Finding a chosen longitudinal speed of sound among crystals that contain selenium

Which of these 13 crystals that contain selenium has a longitudinal speed of sound of 6.0 km/s, within 0.1 km/s? The longitudinal speed of sound is calculated with PET-MAD-S 1.6 in UPET, one candidate at a time.

Earlier calculations already give the volume per atom for every candidate, as listed here.

| candidate | structure | volume per atom (Å³) |
|---|---|---|
| Mg2PbSe3 | P-3m1 | 23.4 |
| Na4Ag4Te2SeS | I4mm | 23.2 |
| PbSe | rock salt | 29.6 |
| LiSbSe2 | R-3m | 23.2 |
| Ag3PSe4 | Pmn2_1 | 24.3 |
| Zn2Be2SeS3 | P3m1 | 17.7 |
| AlGaHgSe4 | I-4 | 26.2 |
| Cd4TeSeS2 | P3m1 | 28.5 |
| Mg3Se2S | Cmc2_1 | 25.1 |
| MgZn5Se3S3 | P3m1 | 21.7 |
| Li2SeC2SN2 | Pm | 21.9 |
| ScAlCu2SeS3 | P1 | 20.3 |
| Sn4Te3SeS4 | R3m | 28.2 |

In earlier results for crystals that contain selenium, the ones with a larger volume per atom mostly had a lower longitudinal speed of sound. This serves as a guide for the search. The search starts with Na4Ag4Te2SeS, which gives 3.3 km/s. Since the result is below the target, a crystal with a smaller volume per atom comes next. Zn2Be2SeS3, at 17.7 Å³, gives 6.0 km/s. This meets the target: Zn2Be2SeS3, with 6.0 km/s, found after two runs.